A prescribed mean nearest-neighbour distance for HfTi2WC4 (C2/m) and the shear strain between [100] and [010] required to reach it

The aim is to find the shear strain between [100] and [010] that brings the mean nearest-neighbour distance of HfTi2WC4 (C2/m) to 2.1623 Å, within 0.0020 Å. This is done by a sequence of calculations with PBE in VASP. The settings open to calculation are restricted to 0, +1.8, +3.6 and +5.4 %.

The first run, at 0 %, gives 2.1824 Å. A value that is too high was obtained in the first run, which used the end point of the range of settings. The remaining settings all lie on one side of it, and +3.6 % is taken next. It gives 2.1624 Å. The target is thus met at +3.6 %, with 2.1624 Å, after two runs.